The aim is to find, among 9 films that contain barium, a crystal whose ionisation energy is 3.63 eV within 0.09 eV. Each candidate is calculated in turn with PBEsol in Quantum ESPRESSO. We list the band gap of the candidates in the table below. The values are taken from earlier calculations.

```
candidate         crystal structure    film  band gap (eV)
BaSrZnAs2(11-20)               P3m1   6.6 Å          0.943
BaSr2O3(10-10)                P-3m1  12.8 Å          0.603
BaSnS2(010)                  P2_1/c   6.0 Å          1.947
BaHfN2(11-20)                   R3m   7.3 Å          0.568
BaHfAg2O4(010)                 C2/m   5.1 Å          1.056
BaZrS3(100)                    Pnma  14.2 Å          1.154
Ba2TaBiO6(010)                 C2/m   6.0 Å          2.953
BaPbS2(11-20)                  R-3m   6.5 Å          0.601
BaAlSiH(11-20)                 P3m1   4.3 Å          0.546
```

Among films that contain barium, a larger band gap mostly goes with a higher ionisation energy. This is known from earlier results. We use it to choose the next candidate.

1. The search starts with BaSnS2(010), which gives 3.96 eV.
2. Too high a result calls for a smaller band gap. The candidate BaZrS3(100), at 1.154 eV, gives 5.96 eV.
3. The value for BaZrS3(100) went the wrong way. This shows that the band gap is not the only factor. Since the value is too high, BaAlSiH(11-20) is taken next for its smaller band gap of 0.546 eV. The result is 3.66 eV.

The result agrees with the target of 3.63 eV within the tolerance. This crystal is the one looked for.